Which of 10 films that contain arsenic has an ionisation energy of 4.900 eV, within 0.020 eV? The ionisation energy is calculated with PBE in VASP 6.6.1, one candidate at a time.

We start from earlier calculations of the mean nearest-neighbour distance. The table gives it for every candidate.

| candidate | crystal structure | film | mean nearest-neighbour distance (Å) |
|---|---|---|---|
| InAs(110) | – | 9 Å, As at the surface | 2.659 |
| Al5As4P(100) | Imm2 | 4.0 Å | 2.377 |
| Al4GaAs4P(11-20) | R3m | 4.0 Å | 2.387 |
| Ga3InAs4(010) | Cm | 4.1 Å | 2.456 |
| MgSiAs2(010) | Pna2_1 | 8.4 Å | 2.401 |
| Al2AsP(010) | Cm | 6.0 Å | 2.382 |
| AlGa3AsP3(010) | Cm | 9.8 Å | 2.375 |
| Al2Ga3As3P2(11-20) | R3m | 6.0 Å | 2.415 |
| Al2InAs3(010) | Imm2 | 18.7 Å | 2.500 |
| Al4AsP3(010) | Cm | 5.9 Å | 2.368 |

Earlier work on films that contain arsenic links mean nearest-neighbour distance to ionisation energy. A larger mean nearest-neighbour distance mostly comes with a lower ionisation energy. The choice of candidates follows this.

First comes MgSiAs2(010). The calculated ionisation energy is 5.325 eV.

Above target. We move to a larger mean nearest-neighbour distance and calculate Al2InAs3(010), at 2.500 Å. This gives 5.106 eV.

This is too high. The next candidate should have a larger mean nearest-neighbour distance. InAs(110), at 2.659 Å, gives 4.904 eV.

The result matches the target within the tolerance. The search ends with this crystal after three runs.